Search over the pressure for ZnGaTlO4 (R3m), target lattice parameter a 3.386 Å, tolerance 0.002 Å. Method WC, program SIESTA. Only the following settings are open for runs: 0, 1.5, 3 and 4.5 GPa.

The first calculation, at 0 GPa, yields 3.411 Å.
Value too high at this point. Because pressure usually shortens the lattice parameters, the correction points toward 1.5 GPa. Run at 1.5 GPa: 3.399 Å.
A straight line through the last two runs reaches the target at about 3.1 GPa. Nearest available setting 3 GPa: 3.387 Å.
That meets the target 3.386 Å within tolerance. Search stopped after three runs.